The maximum zone-centre phonon frequency without LO shift of crystals that contain tungsten and the search for a target value

The aim is to find which of 10 crystals that contain tungsten has a maximum zone-centre phonon frequency without LO shift of 807.53 cm⁻¹, within 20.00 cm⁻¹. The maximum zone-centre phonon frequency without LO shift is calculated for one candidate at a time with PET-OMat-S in UPET.

Earlier calculations provide the mean nearest-neighbour distance of each candidate, as listed below.

| candidate | mean nearest-neighbour distance (Å) |
|---|---|
| VWSi (half-Heusler) | 2.56 |
| ZnWPb2O6 (Fm-3m) | 2.15 |
| FeW3 (Fm-3m) | 2.68 |
| ZrWO5 (Pm) | 1.93 |
| TiAl6W (P4/mmm) | 2.70 |
| Ta3V8W (R3m) | 2.65 |
| NbWSi2 (R-3m) | 2.53 |
| Li2HfWO6 (R3) | 1.97 |
| IrWO5 (Amm2) | 1.92 |
| ZrWSi2 (P-6m2) | 2.49 |

Among crystals that contain tungsten, a larger mean nearest-neighbour distance has mostly come with a lower maximum zone-centre phonon frequency without LO shift in earlier results. The search used this to decide which candidate to try. The first candidate is TiAl6W, and its maximum zone-centre phonon frequency without LO shift comes out as 364.58 cm⁻¹. The value lies below the target. The next candidate, ZnWPb2O6, has a smaller mean nearest-neighbour distance of 2.15 Å and gives 808.58 cm⁻¹. This is within the tolerance, and the search ended after two runs with this crystal.